At which shear strain between [001] and [110] does the mean nearest-neighbour distance of AlCoCuRu (P4mm) come to 2.458 Å, within 0.005 Å? Calculations with PBEsol in the unnamed code answer this. The settings that can be run are 0, +2.25, +4.5 and +6.75 %, and nothing in between.

Starting at +2.25 %, the result is 2.449 Å. This is too low, and a single run does not show which way to go, so a second run is made at +4.5 %. It gives 2.422 Å.

Since the last step went the wrong way, we go to 0 % instead and obtain 2.475 Å. Between the neighbouring settings 0 % and +2.25 %, the results bracket 2.458 Å, yet both miss the tolerance. Of the two, +2.25 % comes closest with 2.449 Å. Interpolating linearly, the target would be reached near +1.5 %.